# Searching among films that contain silicon for a chosen minimum direct gap

This search asks which of 12 films that contain silicon reaches a minimum direct gap of 0.844 eV, with a tolerance of 0.100 eV. The calculations use PBE in VASP 6.6.1 and treat the candidates one by one. Earlier calculations have already provided the mean nearest-neighbour distance for every candidate, as shown in the table below.

```json
[
  {"candidate": "Mg3Si3S2O7(001)", "crystal structure": "–", "film": "7 Å, S at the surface", "mean nearest-neighbour distance (Å)": 1.879},
  {"candidate": "Y2Si3N4O3(100)", "crystal structure": "P-42_1m", "film": "3.8 Å", "mean nearest-neighbour distance (Å)": 1.784},
  {"candidate": "ZnSiN2(11-20)", "crystal structure": "R-3m", "film": "5.7 Å", "mean nearest-neighbour distance (Å)": 1.838},
  {"candidate": "MgSiO3(0001)", "crystal structure": "R-3", "film": "9.1 Å", "mean nearest-neighbour distance (Å)": 1.823},
  {"candidate": "Si4SO7(110)", "crystal structure": "–", "film": "12 Å, S at the surface", "mean nearest-neighbour distance (Å)": 1.795},
  {"candidate": "HfSiC2(11-20)", "crystal structure": "R3m", "film": "8.3 Å", "mean nearest-neighbour distance (Å)": 1.938},
  {"candidate": "Zn3Si2GeN6(10-10)", "crystal structure": "P31m", "film": "4.7 Å", "mean nearest-neighbour distance (Å)": 1.778},
  {"candidate": "HfSiO4(110)", "crystal structure": "I4_1/amd", "film": "4.7 Å", "mean nearest-neighbour distance (Å)": 1.736},
  {"candidate": "ZnSiSb2(11-20)", "crystal structure": "P3m1", "film": "4.3 Å", "mean nearest-neighbour distance (Å)": 2.539},
  {"candidate": "MgSiN2(110)", "crystal structure": "I-42d", "film": "9.8 Å", "mean nearest-neighbour distance (Å)": 1.806},
  {"candidate": "LaNbSi2O8(100)", "crystal structure": "I-4m2", "film": "6.9 Å", "mean nearest-neighbour distance (Å)": 1.739},
  {"candidate": "SnSiO4(100)", "crystal structure": "–", "film": "9 Å, O at the surface", "mean nearest-neighbour distance (Å)": 1.767}
]
```

Earlier results for films that contain silicon show that those with a larger mean nearest-neighbour distance mostly have a smaller minimum direct gap, and we can use this to guide our choice. A first calculation for LaNbSi2O8(100) gives 2.557 eV. To bring the value down toward the target, we pick a crystal with a larger mean nearest-neighbour distance, namely Mg3Si3S2O7(001) with 1.879 Å. It yields 1.776 eV. Since the result is too high, the next candidate should have a larger mean nearest-neighbour distance. HfSiC2(11-20), at 1.938 Å, gives 0.835 eV. With this result we have found the crystal we were after, and no further calculations are needed. In total, the search for 0.844 eV took three runs.